What biaxial strain in the (001) plane brings the volume per atom of SrAuSi3 (I4mm) to a target value

Here the goal is a volume per atom of 19.36 Å³ for SrAuSi3 (I4mm), within 0.03 Å³, and the setting to vary is biaxial strain in the (001) plane. All runs use PET-OMAD-S in UPET 0.3.1. Runs were only possible at 0, +0.75, +1.5 and +2.25 %, so the answer is limited to those points.

At 0 %, the first calculation comes out at 19.00 Å³.

Here the physics helps: stretching a crystal usually gives it more volume. With the current value too low, the search moves to +1.5 %, giving 19.28 Å³.

Linearly, the last two runs point to about +1.93 %. I used +2.25 %, the nearest setting, and got 19.45 Å³.

In the end no available setting works. The target, 19.36 Å³, lies between the results of the neighbouring settings +1.5 % and +2.25 %, and both fall outside the tolerance. +1.5 % is closest, at 19.28 Å³, and a straight-line estimate between the two puts the target near +1.85 %.